A search was made for the biaxial strain in the (001) plane at which the volume per atom of AlGa2N3 (Imm2) equals 11.539 Å³ to within 0.009 Å³, using PET-OMat-S as implemented in UPET. Calculations are available only at 0, +0.5, +1 and +1.5 %, so the search is confined to these settings.

The value obtained at 0 %, the starting point, is 11.373 Å³. Because stretching a crystal usually gives it more volume, a result that is too low points to the side of the range where +1 % lies, and the run at that setting gave 11.488 Å³. According to a linear estimate from the last two runs, the target lies near +1.44 %. At +1.5 %, the nearest setting available, the calculation yields 11.544 Å³. This is close enough to the target of 11.539 Å³, and the search ended after three runs.

In the table below, the runs described above appear in the sequence in which they were performed.

```
strain (%)  volume per atom (Å³)
0                         11.373
1                         11.488
1.5                       11.544
```